The objective was a minimum direct gap of 1.908 eV (tolerance 0.006 eV) for TiSiC2 (P6_3mc), adjusted through the biaxial strain in the (0001) plane. Runs were done in VASP with HSE06. Before these calculations, all structures were relaxed with PBE. Runs were possible only at -1.5, 0, +1.5 and +3 %.

A first calculation at +1.5 % returned 1.892 eV. The result fell short of the target, and a single run did not show which way to go. A second run at 0 % gave 1.885 eV. The value moved away from the target, so the direction was reversed. At +3 % the result was 1.908 eV. With 1.908 eV at +3 %, the target was reached. The search was closed after three runs.